Biaxial strain in the (0001) plane required for a target mean nearest-neighbour distance in Na6S5O (P31m)

For Na6S5O (P31m), the biaxial strain in the (0001) plane is sought at which the mean nearest-neighbour distance equals 2.2772 Å to within 0.0020 Å. The runs are done with PET-OMAD-S in UPET 0.3.1. The available settings are limited to 0, +1.2, +2.4 and +3.6 %.

A first calculation at 0 % yields 2.2668 Å.

It is known that stretching a crystal usually moves its atoms apart. The value so far being too low, +1.2 % was chosen next and gave 2.2760 Å.

This lies within the tolerance of the target, so the search ends.